Of 13 crystals that contain gallium, we looked for one with a density of 3.995 g/cm³ to within 0.100 g/cm³, calculating the density with r2SCAN+rVV10 in VASP 6.6.1 for one candidate at a time.

Below is the mean atomic mass of each candidate, which was known before the search.

```
candidate,structure,mean atomic mass (u)
Ga2CS,R3m,46
GaPN2,P-62m,32
GaH2N,P3m1,21
Ga2GeBi2Te7,P3m1,127
GaB5P3N3,Amm2,22
GaCuO2,P4mm,41
Al2Ga2PN3,Cm,33
GaInSe2,P-6m2,86
Ga4TeSe3,P3m1,80
GaAuO2,P4mm,75
GaInAs2,R3m,84
Al2GaB3N6,P3m1,20
AlGa2As3,P3m1,65
```

The choice was guided by earlier results for crystals that contain gallium: a higher mean atomic mass mostly went with a higher density. The first candidate was GaAuO2, with a density of 8.957 g/cm³. The value exceeded the target, so we moved to a lower mean atomic mass and took Al2GaB3N6 (20 u), which gave 4.057 g/cm³. This was the crystal being looked for, and the search ended there.